## Locating a desired heat capacity at 300 K among crystals that contain indium

The question here is which of 10 crystals that contain indium has a heat capacity at 300 K of 21.5 J/(K·mol of atoms), within 0.2 J/(K·mol of atoms). I calculated the heat capacity at 300 K for one candidate at a time with PBEsol in VASP.

For all candidates the mean atomic mass is known beforehand, as shown here.

```
candidate,mean atomic mass (u)
AlIn2Sb2P (I-4m2),89
Sc2InN3 (I4/mmm),41
InP (P4_2/mnm),73
In4SbAs2P (R3m),95
LiIn2AgTe4 (I-4),107
GaInN2 (R-3m),53
InBN2 (I-42d),38
HfInAu2 (Heusler),172
LiIn2Pt (Heusler),108
Li2InPt (F-43m),81
```

The choice was guided by earlier results for crystals that contain indium, in which a higher mean atomic mass mostly came with a higher heat capacity at 300 K.

I began with Sc2InN3, which gave 20.1 J/(K·mol of atoms). This is too low, so I turned to a crystal with a higher mean atomic mass: GaInN2, whose mean atomic mass is 53 u. It gave 21.4 J/(K·mol of atoms). Its value matches the target of 21.5 J/(K·mol of atoms) within the tolerance, so this is the crystal I was looking for.